Search for a specified maximum zone-centre phonon frequency without LO shift among crystals that contain hafnium

The objective is to find, among 11 crystals that contain hafnium, a crystal whose maximum zone-centre phonon frequency without LO shift is 626.18 cm⁻¹ within 20.00 cm⁻¹. Each candidate is calculated separately with GFN1-xTB in tblite. Each candidate is listed below together with its known mean atomic mass.

| candidate | structure | mean atomic mass (u) |
|---|---|---|
| HfNb3S8 | I-42m | 59 |
| HfSi4GeN8 | R3m | 34 |
| HfSi5N8 | F-43m | 31 |
| HfTi5C3N3 | Pm | 41 |
| HfSi5N8 | R-3m | 31 |
| HfSi5C6 | Pm | 33 |
| HfTi3CN3 | R3m | 47 |
| HfSi4C5 | R3m | 35 |
| HfTi5N6 | P2/m | 42 |
| HfTi5C3N3 | Cm | 41 |
| HfW3Se4S4 | P-6m2 | 98 |

Within crystals that contain hafnium, earlier results show a lower maximum zone-centre phonon frequency without LO shift for most of those with a higher mean atomic mass. This serves as a guide in choosing among the candidates.

For HfTi5N6, the first candidate, the calculated maximum zone-centre phonon frequency without LO shift is 454.29 cm⁻¹.

The result lies below the target, so HfSi5N8 (F-43m) is taken next because of its lower mean atomic mass of 31 u. It gives 888.68 cm⁻¹.

To lower the result, the next crystal has a higher mean atomic mass: HfTi5C3N3 (Pm), at 41 u. Its calculation gives 615.88 cm⁻¹.

This crystal matches the target of 626.18 cm⁻¹ within the tolerance. The search ends after three runs.